Searching among crystals of three elements for a crystal with a set minimum direct gap

Goal: one of 17 crystals of three elements with a minimum direct gap of 3.8 eV, within 0.2 eV. Candidates are calculated singly with PBE in VASP 6.6.1.

I start from the known mean atomic mass of the candidates, listed here.

| candidate | structure | mean atomic mass (u) |
|---|---|---|
| Ga3SbP2 | Imm2 | 65.48 |
| YGaO3 | R-3c | 41.33 |
| VFeSb | half-Heusler | 76.18 |
| Sc4GaN5 | I4/mmm | 31.96 |
| La4Se3N2 | Pnnm | 91.17 |
| Al3InSb4 | P-43m | 85.35 |
| Li4AgI5 | R-3m | 77.01 |
| NbSbTe5 | Pm | 121.81 |
| HfTi3O8 | P2/m | 37.51 |
| CaHF | half-Heusler | 20.03 |
| KSbS2 | R-3m | 56.24 |
| Zn5TeS4 | I-4m2 | 58.27 |
| Si5GeN8 | Pm | 23.22 |
| LaYF6 | P2/m | 42.73 |
| CaHCl | P4/nmm | 25.51 |
| SrMn2O4 | I4_1/a | 37.36 |
| Si2N2O | Imm2 | 20.04 |

For crystals of three elements, earlier results link a higher mean atomic mass to a lower value of minimum direct gap in most cases. I pick candidates with this in mind.

The search begins with NbSbTe5. Its minimum direct gap is 0.6 eV.

The result is below the target. Next is VFeSb, with a lower mean atomic mass of 76.18 u, which gives 0.9 eV.

Since this falls short, the next candidate should have a lower mean atomic mass. I choose Sc4GaN5, at 31.96 u, and get 0.2 eV.

The result for Sc4GaN5 moved away from the target, against the rule of thumb, so the mean atomic mass is not all that counts. I continue the search. As the result was too low, CaHF followed, with a lower mean atomic mass of 20.03 u. It gave 5.1 eV.

Drawing a straight line through the last two points, I expect the target near a mean atomic mass of 23.20 u. I take Si5GeN8, at 23.22 u the nearest one left, and get 4.1 eV.

Too high, so I move to a higher mean atomic mass and pick CaHCl (25.51 u). The result is 3.9 eV.

That matches the target of 3.8 eV within the tolerance, and I stop after six runs.